Which of 12 crystals of two elements has a volume per atom of 11.59 Å³, within 0.80 Å³? To answer this, the volume per atom is computed for each candidate in turn, with r2SCAN+D3(BJ) in VASP. The candidates and their known mean atomic mass are listed below.

| candidate | structure | mean atomic mass (u) |
|---|---|---|
| In2Au | antifluorite | 142.2 |
| InS | P6_3/mmc | 73.4 |
| GeBr4 | P-43m | 78.4 |
| SrO | P4/nmm | 51.8 |
| LiC | P6_3/mmc | 9.5 |
| YCl | CsCl type | 62.2 |
| InI3 | P2_1/c | 123.9 |
| SrGe2 | CdI2 type | 77.6 |
| Sb2Te | P-3m1 | 123.7 |
| TaSe5 | Cmcm | 96.0 |
| TaSe2 | R3m | 113.0 |
| AuBr | P4_2/ncm | 138.4 |

Previous results for crystals of two elements show mean atomic mass and volume per atom rising together in most cases, those with a higher mean atomic mass having a larger volume per atom. This was used to direct the search.

1. YCl is calculated first and gives 20.20 Å³.
2. The value exceeds the target. The next candidate therefore has a lower mean atomic mass: LiC, at 9.5 u, which gives 11.06 Å³.

Its value lies within the tolerance, and it is thus the crystal sought.